For SnPbO2 (P4mm), the biaxial strain in the (001) plane giving a density of 8.087 g/cm³, within 0.020 g/cm³, was sought. The runs used PBE+D3(BJ) in VASP. Runs were available for -4.5, -3, -1.5 and 0 %, and only for these.

Starting at 0 %, the calculation returned 7.966 g/cm³. The value so far was too low. Because stretching a crystal usually lowers its density, the next run used -1.5 %, which gave 8.079 g/cm³. The result lay within the tolerance of the target, so no further runs were made.